This study addressed the biaxial strain in the (001) plane required for a volume per atom of 10.08 Å³ in KLi4NbO5 (P-1), within 0.03 Å³. The volume per atom was calculated with PET-OMAD-S+D3(BJ) using UPET. Only the settings -1.5, 0, +1.5 and +3 % were available for the calculations.

The first run, at 0 %, gave 10.26 Å³.

The next step followed from the fact that stretching a crystal usually gives it more volume. Given that the value so far was too high, -1.5 % was evaluated and produced 10.08 Å³. This met the target of 10.08 Å³ within the tolerance, completing the search after two runs.